The question is at which strain along [110] under uniaxial stress the transverse strain of SrLi4Se2I2 (P4/mmm) comes to 0.539 %, within 0.050 %. It was answered by calculations with PET-OMAD-S using UPET. Runs are restricted to the settings -2, -1, +1 and +2 %.

The first run, at +1 %, gave -0.186 %. Because a crystal that is stretched in one direction usually shrinks across it, a value that is too low indicates on which side the next setting should lie. Accordingly, -1 % was tried, with a result of 0.253 %. By a linear estimate, the target is reached at about -2.3 %. The run at the nearest setting, -2 %, yielded 0.528 %. With this, the target was reached to within the tolerance after three runs in total.